**Pressure as a route to a target density in Zn3HgS4 (Pm)**

Calculations with PBEsol in GPAW 26.7.0 serve to find the pressure that brings the density of Zn3HgS4 (Pm) to 5.66 g/cm³, to within 0.02 g/cm³. Calculations are available only at 0, 1.5, 3, 4.5 and 6 GPa, so the answer must be chosen from these settings.

The first run, at 0 GPa, gives 5.28 g/cm³.

It is known that pressure raises the density. The present value is too low, so the search moves to 1.5 GPa and obtains 5.38 g/cm³.

A straight line through the two latest results gives about 5.7 GPa for the target. The nearest available setting, 6 GPa, yields 5.67 g/cm³.

With this result inside the tolerance, the search stops.